### Biaxial strain in the (11-20) plane and the volume per atom of Ni5Te8 (P-3m1)

Using PET-OMat-S in UPET 0.3.1, I searched for the biaxial strain in the (11-20) plane at which Ni5Te8 (P-3m1) has a volume per atom of 22.00 Å³, within 0.03 Å³. The answer has to come from runs at -0.8, 0, +0.8 and +1.6 %, as I cannot run at any other setting.

The first run, at 0 %, gives 21.57 Å³. The current value is too low. From physics, stretching a crystal usually gives it more volume. The next setting is therefore +1.6 %, and there the value is 22.02 Å³. This is within the tolerance, so I ended the search here.